# Searching crystals of space group R3m for a wanted formation energy

Among 12 crystals of space group R3m, which one has a formation energy close to −0.982 eV/atom? We accept anything within 0.030 eV/atom. Each run is a PBE+D3 calculation in SIESTA 5.4.2. First, the known values. Earlier calculations give each candidate's volume per atom, as listed here.

```json
[
  {"candidate": "MgHgS2", "volume per atom (Å³)": 24.4},
  {"candidate": "MgSnN2", "volume per atom (Å³)": 14.7},
  {"candidate": "Hg5Te4Se", "volume per atom (Å³)": 34.1},
  {"candidate": "SnPbP2", "volume per atom (Å³)": 31.9},
  {"candidate": "MgZnSe2", "volume per atom (Å³)": 24.8},
  {"candidate": "NaAgBrCl", "volume per atom (Å³)": 23.8},
  {"candidate": "MgZn4Se5", "volume per atom (Å³)": 23.9},
  {"candidate": "Hg6PbSe7", "volume per atom (Å³)": 31.5},
  {"candidate": "Al2GaIn2Sb5", "volume per atom (Å³)": 32.3},
  {"candidate": "Al5As3P2", "volume per atom (Å³)": 22.3},
  {"candidate": "MgGeN2", "volume per atom (Å³)": 12.4},
  {"candidate": "CsClO3", "volume per atom (Å³)": 19.2}
]
```

Among crystals of space group R3m, earlier results link the two properties. A larger volume per atom mostly comes with a higher formation energy. That guides the next choice.

1. We start with Hg6PbSe7. The result is −0.292 eV/atom.
2. The value is above the target. Next comes a crystal with a smaller volume per atom: CsClO3, at 19.2 Å³. Its result is −0.976 eV/atom.

That result falls inside the tolerance. The search ends here with this crystal, after two runs.